Goal: find the pressure at which the lattice parameter a of WMoO6 (P4/mmm) reaches 3.72 Å, within 0.01 Å. Calculations with AM05+U in VASP. Runs are possible only at 0, 4, 8 and 16 GPa.

The starting run, at 0 GPa, yields 3.80 Å. Current result: too high. Because pressure usually shortens the lattice parameters, 4 GPa is the setting to try next. The run gives 3.78 Å. Straight-line estimate: 16.0 GPa. Next run at 16 GPa, the nearest available, returns 3.72 Å. This result is close enough to 3.72 Å, and the search ends.